### Selection from crystals of space group P4/mmm that contain oxygen by density of states near the Fermi level

It was to be found which of 8 crystals of space group P4/mmm that contain oxygen reaches a density of states near the Fermi level of 0.7 states/eV per atom, within 0.1 states/eV per atom. For this, the candidates were calculated one at a time with BLYP, using SIESTA. The crystal structures had been relaxed with PBEsol before these calculations were made.

The candidates are listed below together with their mean atomic mass, known from before.

```
candidate  mean atomic mass (u)
BaYMn2O5                     46
Ca2MgNiO6                    26
Ca2NiCuO6                    30
BaAl2SnO6                    41
La2AlFeO6                    46
Ca2FeNiO6                    29
Ca2CrNiO6                    29
Ca2CdNiO6                    35
```

Earlier results for crystals of space group P4/mmm that contain oxygen show that those with a higher mean atomic mass mostly have a lower density of states near the Fermi level, and this was used to guide the choice of candidates.

The first candidate taken was BaYMn2O5, and its density of states near the Fermi level came out as 0.3 states/eV per atom. To bring the result up, Ca2CdNiO6 was taken next, as its mean atomic mass of 35 u is lower. It gave 0.7 states/eV per atom. This lies within the tolerance, and the search was stopped after two runs, with this crystal as the result.